The question is which of 9 crystals of space group Amm2 that contain oxygen has a band gap of 3.636 eV, to within 0.080 eV. We answer it with B3LYP calculations in VASP 6.6.1, one candidate at a time. We use crystal structures that were previously relaxed with PBEsol. For every candidate, the mean atomic mass is already known and appears in the following table.

```
candidate,mean atomic mass (u)
La2YScO6,50.77
Li12Mn4SO11,18.25
Ba2ZrTiO6,50.97
La2YAlO6,48.97
ZrTiPb2O6,64.95
BaSrTi2O6,41.67
Ba2HfTiO6,59.70
SrTiO3,36.70
BaTi2SnO6,44.78
```

The choice follows a trend from earlier results for crystals of space group Amm2 that contain oxygen: those with a higher mean atomic mass mostly show a larger band gap.

1. We start with La2YAlO6, whose band gap comes out at 4.710 eV.
2. Since the result is too high, the next candidate has a lower mean atomic mass. For SrTiO3 (36.70 u), we obtain 3.686 eV.

This crystal therefore matches the target of 3.636 eV, and the search stops after two runs.